### Density of RbMg4ScAs4 (P2/m) as a function of biaxial strain in the (001) plane

For RbMg4ScAs4 (P2/m), the density is to be brought to 3.562 g/cm³ within 0.007 g/cm³ by choosing the biaxial strain in the (001) plane. Runs use PET-OMat-S in UPET. No setting other than 0, +1, +2 and +3 % can be run.

The search begins at +3 %, which gives 3.468 g/cm³.

The value so far is too low. Since stretching a crystal usually lowers its density, the next setting is +1 %, on the side this points to. It gives 3.561 g/cm³.

This lies close enough to the target of 3.562 g/cm³, and the search stops after two runs.